The target is a density of states near the Fermi level of 0.882 states/eV per atom ± 0.010 states/eV per atom for CoSi (P2_13). The share of Si replaced by Al is varied, and each setting is evaluated with N12 in VASP 6.6.1. The crystal structures used here had previously been relaxed with r2SCAN. Of all conceivable settings, runs are possible only at 37.5, 50, 75 and 100 %.

The search was started at 75 %, where a value of 0.824 states/eV per atom was obtained. A value below the target was obtained, and one run alone gives no direction, so 50 % was tried next, with the result 0.667 states/eV per atom.

The last step went the wrong way, so the next run was placed on the other side, at 100 %. It gave 0.879 states/eV per atom. This lies within the tolerance, and the search was completed.